For SnTeS (P3m1), the pressure is sought at which the lattice parameter c equals 22.5618 Å within 0.0700 Å. The search uses PBE+D3(BJ) as implemented in Quantum ESPRESSO. It should be borne in mind that the workflow permits runs at 0, 2, 4 and 6 GPa alone.

Run one is made at 2 GPa and gives 23.1964 Å.

The value so far is too high. Since pressure usually shortens the lattice parameters, the next setting lies on the side this indicates, and 4 GPa gives 22.7985 Å.

The last two points, joined by a straight line, meet the target at around 5.2 GPa. Taking the nearest available setting, 6 GPa, the result is 22.5388 Å.

With this the target of 22.5618 Å is met to within tolerance, and no further runs are needed.